This search goes through 8 crystals that contain germanium to find a band gap of 2.742 eV within 0.030 eV. The calculations use revPBE in Elk 10.4.9, one candidate at a time. The crystal structures had been relaxed beforehand with a different method, PBE.

The table gives the known mean atomic mass for every candidate.

```
candidate           mean atomic mass (u)
SiGe (Cm)                             50
SiGe (wurtzite)                       50
GeSn (I-4m2)                          96
SiGe (NiAs type)                      50
GeSnO4 (Cmmm)                         43
SiGe (zinc blende)                    50
Ge2TeS (P4/mmm)                       76
SiGeO4 (Cmmm)                         27
```

Among crystals that contain germanium, a higher mean atomic mass mostly goes with a smaller band gap. This is known from earlier results. We use it to choose the next candidate.

Starting with SiGe (zinc blende), the result is 0.671 eV.

The result is below the target. A lower mean atomic mass is chosen next: SiGeO4, with 27 u, which gives 2.760 eV.

This crystal is the one that was sought. Its value matches the target of 2.742 eV within the tolerance.